For BaO2 (I4/mmm), the question is at which share of Ba replaced by Sr the refractive index reaches 1.836, within 0.004. Calculations with PBEsol in the unnamed code answer it one run at a time. It helps to keep in mind that the calculations cover just 0, 25, 50, 75 and 100 %, and nothing beyond these settings.

The first run, at 50 %, gives 1.879.
Since the result lies above the target and one run says nothing about the trend, a second run follows at 75 %. The result is 1.859.
Continuing in the same direction, to 100 %, gives 1.835, since the previous step had not gone far enough.
This result is within the tolerance, which brings the search to an end.